**Setting the band gap of BP (zinc blende) through the isotropic strain**

Take BP (zinc blende). We change its isotropic strain until the band gap is 1.27 eV, within 0.01 eV. The calculations are r2SCAN, done in the unnamed plane-wave code. Nothing between the listed points is computed. The available settings are -3, -2.5, -2, -1.5, -1, -0.5 and 0 %.

At 0 %, the first run gives 1.41 eV. With the extreme setting yielding an excessive value in the first run, the remaining candidates all lie on a single side. The subsequent calculation at -1.5 % returns 1.34 eV. The last two runs define a straight line. That line reaches the target around -3.00 %. So we go to -3 %, which gives 1.27 eV. This is close enough. The run at -3 % gives 1.27 eV. The search needed three runs.